### Screening crystals that contain antimony for a target density

The question here is which of 10 crystals that contain antimony has a density of 3.545 g/cm³, to within 0.200 g/cm³. I calculated the density of the candidates one after another with PET-OMat-S, using UPET 0.3.1. The candidates and their known mean atomic masses are shown in the table below.

\begin{tabular}{lrr}
\hline
candidate & structure & mean atomic mass (u) \\
\hline
SnPbBiSb & R3m & 164.2 \\
TlSbS2 & R-3m & 97.6 \\
B2SbAs & R3m & 54.6 \\
LiSbS2 & Pmmm & 48.2 \\
KMgSb & P6\_3mc & 61.7 \\
NaPbSb & P4/nmm & 117.3 \\
La2CuRhSb4 & P-4m2 & 116.4 \\
Al4Bi2SbP & Pmm2 & 84.8 \\
Al4Sb3N & Amm2 & 60.9 \\
GeBiSbSe4 & I-4m2 & 102.8 \\
\hline
\end{tabular}

For crystals that contain antimony, previous results indicate that the density is mostly higher when the mean atomic mass is higher. This guided my selection.

1. I began with SnPbBiSb and found a density of 7.421 g/cm³.
2. Since the result is above the target, the next candidate was Al4Bi2SbP, with a lower mean atomic mass of 84.8 u. This gave 4.851 g/cm³.
3. With the result too high, I selected B2SbAs, which has a lower mean atomic mass of 54.6 u. It yielded 5.588 g/cm³.
4. With B2SbAs, the value went the wrong way, despite the rule of thumb. I conclude that the mean atomic mass is not all that counts, and I continued with the remaining candidates. With the result too high, I selected LiSbS2, which has a lower mean atomic mass of 48.2 u. It yielded 3.485 g/cm³.

With this result inside the tolerance, I identified this crystal as the one sought.